Identification of a crystal with a prescribed band gap among films with (001) faces that contain oxygen

Which of 10 films with (001) faces that contain oxygen has a band gap of 2.625 eV, to within 0.200 eV, is determined by calculating one candidate after another with PBEsol in Quantum ESPRESSO 7.5. The candidates are listed below together with their mean nearest-neighbour distance, taken from earlier calculations.

| candidate | crystal structure | film | mean nearest-neighbour distance (Å) |
|---|---|---|---|
| TiGeO4(001) | I4_1/a | 5.1 Å | 1.814 |
| CaMgO4(001) | P2_1/c | 7.8 Å | 1.724 |
| Ni3Cu2O5(001) | – | 10 Å, Cu at the surface | 1.977 |
| BaSrCuO3(001) | – | 13 Å, Sr at the surface | 2.154 |
| HfO2(001) | – | 8 Å, O at the surface | 1.987 |
| LiFeO2(001) | I4_1/amd | 6.1 Å | 1.994 |
| NbGaO4(001) | C2/m | 12.6 Å | 1.885 |
| AlPO4(001) | P2_1 | 13.4 Å | 1.571 |
| GeSnO4(001) | P2_1/c | 7.4 Å | 1.884 |
| BaCaCuO3(001) | – | 13 Å, Ca at the surface | 2.126 |

In earlier results for films with (001) faces that contain oxygen, the mean nearest-neighbour distance and the band gap mostly change in opposite directions. This relation, limited to films with (001) faces that contain oxygen, served as a guide in the search. The search is started with LiFeO2(001), which gives 0.000 eV. This result is too low, so a crystal with a smaller mean nearest-neighbour distance is taken next: TiGeO4(001), with a mean nearest-neighbour distance of 1.814 Å. It gives 2.866 eV. A straight line through the last two results places the target at a mean nearest-neighbour distance of about 1.829 Å. Of the remaining candidates, GeSnO4(001) (1.884 Å) comes closest and gives 0.931 eV. The search was concluded without a match. The mean nearest-neighbour distance required to reach 2.625 eV was estimated from the preceding results and the guiding rule to lie between 1.814 Å and 1.884 Å, but none of the untried candidates has a value in that range. The nearest value, 2.866 eV, was found for TiGeO4(001).